Selection of crystals of three elements by volume per atom

Among 16 crystals of three elements, one is sought whose volume per atom equals 35.875 Å³, to within 0.800 Å³. Candidates are calculated one after another with PBE, using CP2K. Each candidate's mean atomic mass has been determined previously and is shown below.

| candidate | mean atomic mass (u) |
|---|---|
| Ti2GeO6 (C222) | 29 |
| Sb2AsP (P-4m2) | 87 |
| ZnSnO2 (Cm) | 54 |
| SrAg2Si2 (I4/mmm) | 72 |
| CsSb2Se6 (Fd-3m) | 94 |
| Si4SnC5 (I-4) | 29 |
| GaAlN2 (Cm) | 31 |
| ReMoO6 (P4/mmm) | 47 |
| Ge3PbO8 (Cmmm) | 46 |
| Pb4Bi2O9 (P-3m1) | 93 |
| Y3Ge6N11 (P4bm) | 43 |
| ScZrPd4 (F-43m) | 94 |
| ZnNiSb2 (P-3m1) | 92 |
| HfTiO4 (Pmn2_1) | 48 |
| ZnCd3S4 (P-43m) | 66 |
| Cr3Mo3Sn2 (R32) | 85 |

Earlier results for crystals of three elements show that those with a higher mean atomic mass mostly have a larger volume per atom, and this tendency guides the choice of candidates. Starting with ReMoO6, the calculated volume per atom amounts to 13.664 Å³. Because this value is below the target, the next calculation concerns CsSb2Se6, whose mean atomic mass is higher, at 94 u. It returns 35.715 Å³. This crystal is therefore the one sought, and the search concludes.